YSc2GaN4 (I4/mmm): finding the biaxial strain in the (100) plane that gives the wanted mean nearest-neighbour distance

At what biaxial strain in the (100) plane does the mean nearest-neighbour distance of YSc2GaN4 (I4/mmm) come to 2.1167 Å within 0.0030 Å? I determined this with SevenNet-l3i5 calculations in SevenNet 0.13.0. The available runs cover -3, -2, -1 and 0 % and nothing in between.

At 0 % the result is 2.1838 Å.
At this point the value was too high, and it is known that stretching a crystal usually moves its atoms apart. Following that, I tried −2 %, which gave 2.1373 Å.
The linear estimate from the last two points is −2.9 %. I take −3 % as the nearest available setting. It gives 2.1146 Å.
That is within the tolerance, so I ended the search here after three runs.

Each run discussed in this entry appears in the following table, in the order it was made.

| strain (%) | mean nearest-neighbour distance (Å) |
|---|---|
| 0 | 2.1838 |
| −2 | 2.1373 |
| −3 | 2.1146 |